I looked for the strain along [010] under uniaxial stress at which Li2PdO2 (Immm) has a mean nearest-neighbour distance of 1.9346 Å, allowing 0.0010 Å either way, and used r2SCAN+rVV10 in VASP for every run. The settings are limited to -2.25, -1.5, -0.75 and 0 %, so any run has to use one of them.

My first run was at 0 %. It gave 1.9441 Å. The current value is too high. Stretching a crystal usually moves its atoms apart, so I chose -0.75 % as the next setting. It gave 1.9350 Å. Since this lies within the tolerance, no further runs were needed. The search took two runs in total.